Adjusting biaxial strain in the (0001) plane to bring HfMoN2 (P-6m2) to a target Fermi velocity

Question: at which biaxial strain in the (0001) plane does the Fermi velocity of HfMoN2 (P-6m2) reach 2.85 ×10⁵ m/s, within 0.02 ×10⁵ m/s? I answer it with PBEsol calculations in GPAW. The settings available to me are -0.75, 0, +0.75 and +1.5 %, and no others.

At −0.75 % the first run gives 2.72 ×10⁵ m/s.
With the first run at an end of the range and its value too low, only settings on one side remain. I tried 0 % and got 2.84 ×10⁵ m/s.
That is within the tolerance, so I stop here after two runs.